Using SCAN in VASP 6.6.1, we look for the biaxial strain in the (100) plane at which the minimum direct gap of HfWO5 (C2) equals 2.63 eV to within 0.01 eV. Each crystal structure was first relaxed with r2SCAN, and the calculations started from these geometries. Keep in mind that calculations are available only at 0, +1.2, +2.4 and +3.6 %, so the answer has to be one of these settings.

A first run at +1.2 % gives 2.67 eV. This is too high, and one run does not tell us which way to go. A second run at +3.6 % gives 2.55 eV. The linear estimate through the last two runs is about +2.0 %. At +2.4 %, the nearest setting available, the result is 2.61 eV. We have run out of settings. The results for +1.2 % and +2.4 %, two neighbours in the list, bracket the target of 2.63 eV, but each misses it by more than the tolerance allows. The nearer one is +2.4 % with 2.61 eV. Linear interpolation between the two suggests a value of about +2.0 % would hit the target.